In this part I wanted to find out which of 9 crystals of two elements has a maximum zone-centre phonon frequency without LO shift of 304.64 cm⁻¹, within 10.00 cm⁻¹. I calculated the maximum zone-centre phonon frequency without LO shift for one candidate at a time with PBE+D3(BJ) in ABINIT. Since the mean atomic mass was already available for all candidates, I collected it in this table.

```
candidate  structure  mean atomic mass (u)
SiS2            Ibam                  30.7
SnS2       CdI2 type                  60.9
GaSe        P6_3/mmc                  74.3
BiCl3           C2/m                  78.8
MgBr2      CdI2 type                  61.4
MgCl2      CdI2 type                  31.7
In2S3           R-3m                  65.2
SiS2           I-42d                  30.7
BiI3            C2/m                 147.4
```

I chose the next candidate based on earlier results for crystals of two elements, where a higher mean atomic mass usually comes with a lower maximum zone-centre phonon frequency without LO shift.

I started with MgCl2, which gave 349.23 cm⁻¹.

Because the result was too high, I looked for a higher mean atomic mass and chose SnS2 at 60.9 u. I got 331.29 cm⁻¹.

Since the result was above the target, I moved to a higher mean atomic mass and tried In2S3 (65.2 u), which gave 287.50 cm⁻¹.

The value was too low. I therefore picked MgBr2, with a lower mean atomic mass of 61.4 u, and got 304.40 cm⁻¹.

That meets the target of 304.64 cm⁻¹ within the tolerance, so this is the crystal I wanted, found after four runs.